Problem: find the share of Ba replaced by Sr for which the refractive index of BaO (NiAs type) is 2.12, within 0.01. Method: calculations with PBEsol, carried out in the unnamed code. Calculations can only be carried out at the following settings: 0, 33.3, 66.7, 83.3 and 100 %.

At 100 %, the first calculation gives 2.00.

Next comes 66.7 %, which gives 2.07. It is chosen because the first run, made at the extreme setting, gave a value that was too low, so only settings on the opposite side are left to try.

A linear estimate based on the last two runs gives about 43 %. Running at the nearest setting, 33.3 %, yields 2.12.

This meets the target of 2.12 within the tolerance, and the search ends.